Finding the strain along [0001] under uniaxial stress that gives InAs (wurtzite) a chosen density

Here the density of InAs (wurtzite) should come out at 5.585 g/cm³, within 0.006 g/cm³. The unknown is the strain along [0001] under uniaxial stress. We search for it with LDA runs in SIESTA 5.4.2. Only a fixed set of settings is allowed: 0, +1, +2 and +3 %.

We start at +1 %. The result is 5.633 g/cm³. So far the value is too high. Since stretching a crystal usually lowers its density, the search moves to +2 %. The result is 5.602 g/cm³. From the last two runs, a linear estimate gives roughly +2.5 %. The closest setting we can use is +3 %. There the value is 5.571 g/cm³. The search ends without a match. Results for the neighbouring settings +2 % and +3 % bracket 5.585 g/cm³, but neither is close enough. We keep +3 %, which gives 5.571 g/cm³. A straight line between them meets the target near +2.5 %.

The following table gathers the runs just described. The order is that in which they were made.

| strain (%) | density (g/cm³) |
|---|---|
| 1 | 5.633 |
| 2 | 5.602 |
| 3 | 5.571 |